# Search among crystals of three elements for a given elastic constant C33

This search looks for an elastic constant C33 of 233.68 GPa, within 10.00 GPa, among 11 crystals of three elements. Each candidate is calculated in turn, using MACE-MPA-0 in MACE 0.3.16. For each candidate, the mean nearest-neighbour distance is known from earlier calculations. The table shows these values.

<table>
<tr><th>candidate</th><th>structure</th><th>mean nearest-neighbour distance (Å)</th></tr>
<tr><td>TaCo2Cu</td><td>P3m1</td><td>2.51</td></tr>
<tr><td>InNi6Sn</td><td>P4/mmm</td><td>2.63</td></tr>
<tr><td>TaAlCo2</td><td>P4/mmm</td><td>2.53</td></tr>
<tr><td>Al2InSb3</td><td>P3m1</td><td>2.71</td></tr>
<tr><td>Si2GeC3</td><td>P3m1</td><td>1.91</td></tr>
<tr><td>HfMo5N6</td><td>P-31m</td><td>2.19</td></tr>
<tr><td>TiNbO4</td><td>R-3m</td><td>2.14</td></tr>
<tr><td>InBP2</td><td>P3m1</td><td>2.14</td></tr>
<tr><td>HfSi5N8</td><td>R-3m</td><td>1.85</td></tr>
<tr><td>CoRuSi2</td><td>P4/mmm</td><td>2.45</td></tr>
<tr><td>Fe2Pd3Pt2</td><td>I4/mmm</td><td>2.67</td></tr>
</table>

The search relies on a rule for crystals of three elements. From earlier results, those with a larger mean nearest-neighbour distance mostly show a lower elastic constant C33.

First we calculate TiNbO4. The elastic constant C33 is 268.73 GPa. This is too high. So a crystal with a larger mean nearest-neighbour distance is next: HfMo5N6, with 2.19 Å. It gives 773.60 GPa. The result for HfMo5N6 does not follow the rule of thumb. So mean nearest-neighbour distance does not explain everything. The search continues. Since the value lies above the target, Al2InSb3 is chosen next for its larger mean nearest-neighbour distance of 2.71 Å. It yields 88.22 GPa. A straight line through the last two results points to a mean nearest-neighbour distance of about 2.60 Å. So InNi6Sn, with 2.63 Å, is next. This gives 225.92 GPa. This crystal meets the target of 233.68 GPa. The search ends here.